## Tuning the volume per atom of ZrO2 (I4_1/amd) by biaxial strain in the (001) plane

This section determines the biaxial strain in the (001) plane at which the volume per atom of ZrO2 (I4_1/amd) reaches 15.02 Å³, within 0.02 Å³. The answer is obtained from SevenNet-0 calculations in SevenNet 0.13.0. The available runs are restricted to the settings -1, 0, +1 and +2 %.

A first calculation at 0 % gives 14.92 Å³. As the current value is too low and stretching a crystal usually gives it more volume, the search moves to +1 %. The result there is 15.03 Å³. This meets the target within the tolerance, and the search is concluded.